**Matching a required band gap within crystals that contain magnesium**

Which of 9 crystals that contain magnesium has a band gap of 2.33 eV, within 0.10 eV? The band gap is calculated with PBEsol in VASP for one candidate at a time.

Earlier calculations give the formation energy of each candidate, listed in the following table.

\begin{tabular}{lr}
\hline
candidate & formation energy (eV/atom) \\
\hline
Mg2Cu2CO (R3m) & -0.200 \\
Mg4AsBrCl4 (Amm2) & -1.420 \\
MgSc2Ga2 (P4/mbm) & -0.545 \\
MgZnSe2 (R-3m) & -0.813 \\
Mg4SiSnO8 (C2/m) & -2.570 \\
Mg3BeSe4 (P-43m) & -1.069 \\
MgSn2Pb2Te5 (P4mm) & -0.213 \\
SrMgHfTiO6 (Pmm2) & -3.141 \\
SrYMg4 (P6\_3mc) & -0.055 \\
\hline
\end{tabular}

Among crystals that contain magnesium, a higher formation energy mostly goes with a smaller value of band gap, according to earlier results. The search makes use of this.

First, Mg4SiSnO8 is calculated, giving a band gap of 3.06 eV. Because the result is too high, Mg4AsBrCl4 is calculated next. Its formation energy of -1.420 eV/atom is higher, and it yields 2.32 eV. The crystal therefore meets the requirement, and no further candidate is examined.